This search goes through 13 crystals of three elements one at a time, calculating the band gap with PBE in GPAW 26.7.0, until one reaches 2.09 eV within 0.20 eV. The crystal structures had been relaxed beforehand with r2SCAN. Below, for each candidate, is its mean atomic mass, which is known beforehand.

| candidate | mean atomic mass (u) |
|---|---|
| Si2GeSn (P31m) | 61.9 |
| TaWSi4 (Cmmm) | 79.5 |
| CdCO3 (R-3c) | 34.5 |
| TlAg2Se2 (I4/mmm) | 115.6 |
| Zn6Te5S (C2) | 88.5 |
| HfCdO3 (cubic perovskite) | 67.8 |
| K2TiCl6 (P2_1/c) | 37.6 |
| Ti4Al3Mo (Cm) | 46.0 |
| TaMoN (I-4m2) | 97.0 |
| Si3CO8 (Fmm2) | 18.7 |
| Zr3HfSe8 (Amm2) | 90.3 |
| Ta4Si7Ge (Imm2) | 82.8 |
| Si3GeO8 (Fmm2) | 23.7 |

Earlier results for crystals of three elements show that those with a higher mean atomic mass mostly have a smaller band gap, which guides the choice here. We begin with Zr3HfSe8. Its band gap is calculated as 0.38 eV. Since that is too low, HfCdO3 is run next for its lower mean atomic mass (67.8 u). It gives 0.00 eV. The rule of thumb fails for HfCdO3, whose result is further off than before. So more than mean atomic mass is at work here. Carrying on. As the result is below the target, the next candidate should have a lower mean atomic mass. CdCO3, at 34.5 u, comes out at 2.84 eV. Linear estimate from the last two results: a mean atomic mass of about 43.3 u. The closest remaining candidate is Ti4Al3Mo, at 46.0 u, which gives 0.00 eV. By a linear estimate the target sits at a mean atomic mass of about 37.5 u, so the next candidate is K2TiCl6, with 37.6 u, the nearest of those left. Result: 2.19 eV. That matches the target of 2.09 eV. Search closed after five runs.